Among 11 crystals of space group Pnnm, we look for a volume per atom of 13.99 Å³. Anything within 0.60 Å³ will do. The volume per atom comes from MACE-MPA-0 calculations in MACE, done for one candidate after another. To guide the choice, we use the mean atomic mass. It is known for all candidates, as listed below.

```
candidate  mean atomic mass (u)
FeSe2                      71.3
Mg3B2S6                    26.1
Mg3B2O6                    17.3
CoNiSn2                    88.8
Ta2C                      124.6
LaAuS2                    100.0
LiSbTe2                    96.0
FeB4                       19.8
MnS2                       39.7
Sr2LiGe3                   66.7
PdSi2                      54.2
```

We can use a trend seen in crystals of space group Pnnm. Those with a higher mean atomic mass mostly have a larger volume per atom.

Our first calculation is for PdSi2. It gives 16.11 Å³.

Above the target, so the next candidate should have a lower mean atomic mass. MnS2, at 39.7 u, gives 13.77 Å³.

The search ends here. MnS2 comes out at 13.77 Å³, which meets the target of 13.99 Å³.